Which strain along [001] under uniaxial stress brings the minimum direct gap of YIn2Cu3O6 (C2/m) to 1.02 eV within 0.01 eV? PBEsol runs in SIESTA 5.4.2 decide it. Settings other than -1.2, 0, +1.2 and +2.4 % cannot be run.

At 0 % the result is 1.05 eV. Too high. A second run at +1.2 % shows which way to go. It gives 1.02 eV. This is within tolerance, and the search ends after two runs.